## How the band gap of K2Te (antifluorite) depends on thickness of a film with (111) faces: status of the search

I am looking for the thickness of a film with (111) faces at which the band gap of K2Te (antifluorite) comes to 2.069 eV (within 0.001 eV), using PBE in GPAW 26.7.0. My runs are restricted to 4.8, 9.5, 14.3 and 19 Å.

My first calculation was at 4.8 Å. The result is 1.932 eV. First run: extreme setting, value too low. Remaining settings lie on one side. Run at 9.5 Å gives 2.058 eV. I kept going in the same direction, to 14.3 Å, since the last step was not large enough. This gave 2.070 eV. This is within the tolerance, so I stopped the search after three runs.